Setting the band gap of Al4GaAs3P2 (Imm2) by adjusting the share of As replaced by Sb

Aim: find the share of As replaced by Sb at which Al4GaAs3P2 (Imm2) has a band gap of 1.314 eV, within 0.040 eV, using HSE06 in VASP 6.6.1. We can run at 0, 16.7, 66.7, 83.3 and 100 % only.

First run at 0 %: 2.087 eV. Because the first run already sits at the end of the available range and its result is too high, the search continues on the one remaining side with 66.7 %, which yields 1.435 eV. A straight line through the two latest runs hits the target at about 79 %. At 83.3 %, the nearest available setting, the result is 1.406 eV. The last step moved toward the target but fell short, so the next run is at 100 %, further on. It gives 1.288 eV. This meets the target of 1.314 eV within tolerance, and no further runs are needed. Exactly 1.314 eV would lie at about 96.3 %, interpolated between runs.